The aim of this search is to find the biaxial strain in the (001) plane at which the density of FeNiPdPt (P4/mmm) reaches 12.78 g/cm³, within 0.02 g/cm³. Each setting is checked by a calculation with MACE-MPA-0 in MACE. Calculations are limited to a fixed set of settings, namely -2.4, -1.2, 0, +1.2 and +2.4 %.

Starting at 0 %, the workflow obtains 12.53 g/cm³. The value obtained so far is too low. Because stretching a crystal usually lowers its density, the search moves to −2.4 %, which gives 12.78 g/cm³. This meets the target within the allowed tolerance, and the search ends with two runs in total.